Among 9 crystals that contain lead, a crystal with a band gap of 1.956 eV is sought, with a tolerance of 0.080 eV. Each candidate is calculated in turn, using rev-vdW-DF2 in Quantum ESPRESSO. Structural relaxation preceded these calculations and was done with PBEsol. The table below gives the known mean atomic mass for every candidate.

```json
[
  {"candidate": "SiGe2Pb (P3m1)", "mean atomic mass (u)": 95},
  {"candidate": "SnPbSeO2 (I4mm)", "mean atomic mass (u)": 87},
  {"candidate": "Mg3PbS4 (R3m)", "mean atomic mass (u)": 51},
  {"candidate": "Pb5Te2Se2S (Imm2)", "mean atomic mass (u)": 148},
  {"candidate": "CaPb2 (P6_3/mmc)", "mean atomic mass (u)": 151},
  {"candidate": "Pb5Te2SeS2 (R3m)", "mean atomic mass (u)": 143},
  {"candidate": "SiGePb (P3m1)", "mean atomic mass (u)": 103},
  {"candidate": "SrTi2PbO6 (I-42m)", "mean atomic mass (u)": 49},
  {"candidate": "PbClF (P4/nmm)", "mean atomic mass (u)": 87}
]
```

The choice of candidates rests on earlier results for crystals that contain lead. In these, the band gap is mostly smaller where the mean atomic mass is higher.

Pb5Te2SeS2 is calculated first. The result is 0.698 eV. A result that is too low calls for a lower mean atomic mass. The candidate SiGePb has 103 u. It yields 0.000 eV. Contrary to expectation, SiGePb lies further from the target. This shows that the mean atomic mass alone does not decide the outcome. Being below the target, this calls for a candidate with a lower mean atomic mass. SrTi2PbO6, at 49 u, gives 1.941 eV. This value is within the tolerance. The search thus ends after three runs with this crystal.